Tuning the effective hole mass of GaIn3Se4 (Pm) by varying the share of Se replaced by S

Using PBE+D3 in VASP 6.6.1, we searched for the share of Se replaced by S at which the effective hole mass of GaIn3Se4 (Pm) came to 0.181 mₑ, within 0.008 mₑ. All crystals had first been relaxed with PBE+D3(BJ), and these structures were then used for the calculations. Runs were possible only at the settings 25, 50, 75 and 100 %, so the calculations were limited to these values.

A first run was made at 25 %. It gave 0.158 mₑ.

Since the first run had been at the end of the available settings and its value was too low, the remaining candidates all lay on one side. Running 75 % next gave 0.241 mₑ.

The last two runs, joined by a straight line, pointed to about 39 %. Since the nearest available setting was 50 %, the run was made there. It gave 0.199 mₑ.

No setting met the tolerance. Neighbouring settings 25 % and 50 % gave results on either side of 0.181 mₑ, yet both were too far from it. Of the two, 50 % came closest with 0.199 mₑ. Interpolating linearly between them gave an estimate of about 39 %.

The following table summarises the runs described above in the order in which they were performed.

| share replaced (%) | hole mass (mₑ) |
|---|---|
| 25 | 0.158 |
| 75 | 0.241 |
| 50 | 0.199 |